## The change in volume per atom of V2RuMo (Heusler) as a function of pressure

At what pressure does the change in volume per atom of V2RuMo (Heusler) reach -2.29 % within 0.09 %? Runs with SCAN in VASP settle this. Calculations are available only at 1.5, 3, 4.5 and 6 GPa, so the answer must be chosen from these settings.

The first run, at 3 GPa, gives -1.14 %.

The value is too high so far, and the direction of change is not yet known, so 1.5 GPa is tried next. The result is -0.56 %.

The last two points, joined by a straight line, meet the target at roughly 6.0 GPa. The closest available setting is 6 GPa, with a result of -2.31 %.

This meets the target of -2.29 % within the tolerance, and no further runs are needed.